Calculations with PBE in VASP 6.6.1 are used to find a suitable share of Sb replaced by As for AlB4Sb5 (Imm2). The target is a lattice parameter c of 5.13 Å. The tolerance is 0.02 Å. Only the settings 0, 40, 60, 80 and 100 % are available for runs.

At 60 %, the first run gives 5.21 Å.

The value is too high. One run is not enough to know which way to go. A second run at 80 % provides this. It gives 5.14 Å. This value lies within the tolerance. The search is complete after two runs.